# Tuning the minimum direct gap of ZrHfSi2O8 (I-4m2) by varying the pressure

In this example, the pressure is sought at which the minimum direct gap of ZrHfSi2O8 (I-4m2) reaches 8.86 eV, within 0.03 eV. The question is answered by calculations with GLLB-SC in GPAW 26.7.0. The crystal structures used here had been relaxed beforehand with a different method, PBEsol. Calculations can be run only at the following settings: 0, 5, 10, 15 and 20 GPa.

First, the calculation is run at 0 GPa, giving 8.67 eV.

A value that is too low was found at the first setting, which lies at the edge of the available range. All remaining candidates are on one side of it. 10 GPa is therefore chosen, and the result is 8.94 eV.

From the last two runs, a straight line gives about 7.0 GPa for the target. The closest available setting, 5 GPa, is chosen, and 8.81 eV is found.

The search ends here without success. Between 5 GPa and 10 GPa there is no further setting, and the target of 8.86 eV is passed somewhere between their results, yet both lie outside the tolerance. 5 GPa gives the nearest value, 8.81 eV. Interpolating linearly, about 6.9 GPa would be needed.